I looked for a crystal with a band gap of 3.709 eV, within 0.100 eV, among 11 crystals that contain sulfur, working through them one at a time with PBEsol0 in VASP. For the structures, I took the ones previously relaxed with PBEsol. Below is a table of the candidates with their mean atomic mass, known in advance.

```
candidate    structure  mean atomic mass (u)
InAgSeS             Cc                  83.4
Na2HgSnSe3S         Cm                  79.3
Pb2TeS            R-3m                 143.5
Sb2SeSI2        Pmn2_1                 101.4
Mg2SeS           P-4m2                  39.9
Hg2TeS           P-4m2                 140.2
Li2HgSnSe3S         Cm                  75.3
MgZn3Se2S2        Fmm2                  55.3
Zn4CdTeS4           Cm                  63.0
TiSO5             Pnma                  22.8
AlAgSeS             Cc                  61.5
```

For crystals that contain sulfur, earlier results show the mean atomic mass and band gap mostly move in opposite directions: where the mean atomic mass is higher, the band gap is mostly smaller. That guided the choice.

1. To begin with I took Zn4CdTeS4, which gave 1.728 eV.
2. That is too low, so next I took a crystal with a lower mean atomic mass: TiSO5, whose mean atomic mass is 22.8 u. It gave 4.407 eV.
3. From a straight line through the last two results I estimated a mean atomic mass of about 33.3 u, and Mg2SeS, at 39.9 u, was the closest one still untried. Its result was 4.405 eV.
4. To bring the value down, the next candidate needed a higher mean atomic mass, so I took AlAgSeS (61.5 u), which gave 3.228 eV.
5. On a straight line through the previous two points the target falls at a mean atomic mass of about 52.7 u. Taking the nearest candidate left, MgZn3Se2S2 (55.3 u), gave 3.583 eV.

No match turned up. Based on the rule behind the search and on what we have so far, the mean atomic mass of the crystal we are after ought to lie between 39.9 u and 55.3 u. The untried candidates all fall outside that range, so the search stops here, with MgZn3Se2S2 at 3.583 eV as the closest result.